Runs with PBEsol in CP2K 2026.2 were used to locate the thickness of a film with (010) faces at which the band gap of Zn2CdO3 (Imm2) equals 0.54 eV to within 0.04 eV. We can run the calculations at 5, 10, 15 and 20 Å and at no other setting.

At 5 Å, the first calculation gives 1.27 eV. The opening run was at the limit of the settings and gave too high a value. All other settings are therefore on the same side, and 15 Å came next. It returned 0.54 eV. That meets the target within the tolerance, and the search ends there.